Which of 11 crystals of two elements has a Debye temperature of 191.48 K, within 20.00 K? The Debye temperature is calculated with PET-OMat-S in UPET, one candidate at a time.

The table lists the volume per atom of each candidate from earlier calculations.

| candidate | structure | volume per atom (Å³) |
|---|---|---|
| V7Fe6 | R-3m | 12.157 |
| CrN | rock salt | 8.794 |
| InSn3 | I4/mmm | 27.768 |
| Al3Co | R-3m | 14.371 |
| SnC | rock salt | 13.722 |
| FePb2 | rutile | 24.260 |
| MnFe3 | C2/m | 11.000 |
| NbGe3 | Pm-3n | 17.223 |
| BeNi | CsCl type | 8.820 |
| CdSb2 | Pna2_1 | 37.487 |
| Co9Ag | Amm2 | 11.544 |

Earlier results for crystals of two elements show that a larger volume per atom mostly goes with a lower Debye temperature. This guides the choice among these candidates. For the first candidate, InSn3, the Debye temperature is 95.24 K. The result is below the target, so we pick a crystal with a smaller volume per atom. This is FePb2, with 24.260 Å³. It yields 201.35 K. This crystal meets the target. No further candidates are needed.